# The density of crystals of space group Cmcm: a screening for a specified value

This search aims to identify, among 11 crystals of space group Cmcm, one whose density equals 12.316 g/cm³ within 0.300 g/cm³. The density of each candidate is computed individually with SevenNet-0 in SevenNet. The mean atomic mass is already known for each candidate and is listed in the following table.

| candidate | mean atomic mass (u) |
|---|---|
| SrO2 | 40 |
| SrSi | 58 |
| Hf3Pd2Si3 | 104 |
| LaCN2F | 40 |
| BaSi | 83 |
| FeNi2 | 58 |
| HfNi | 119 |
| MgGeO3 | 29 |
| CaSi | 34 |
| Ir2W | 189 |
| ZrNi | 75 |

For crystals of space group Cmcm, the density is mostly higher where the mean atomic mass is higher, according to earlier results. This relation informs the selection. The search starts with SrSi, for which the calculation gives 3.445 g/cm³. To bring the result up, a candidate with a higher mean atomic mass is needed. The next calculation is for HfNi, with a mean atomic mass of 119 u, and gives 12.116 g/cm³. This crystal is therefore the one sought, and the search ends here.